Setting the band gap of Cd5Se2S3 (Cm) through the share of Cd replaced by Zn

For Cd5Se2S3 (Cm), find the share of Cd replaced by Zn that gives a band gap of 1.01 eV, within 0.04 eV. Method revPBE+D3(BJ), program CP2K 2026.2. Relaxation of the structures was done earlier, with PBE. Choice of setting is restricted to 0, 40, 60, 80 and 100 %.

The first setting, 100 %, gives 1.61 eV. Value too high at the extreme setting of the first run. That leaves settings on one side only. Next: 80 %, giving 1.39 eV. A straight line through the last two results points to about 45 %. 40 % is the nearest setting and gives 1.02 eV. The target of 1.01 eV is met within tolerance, so the search stops here.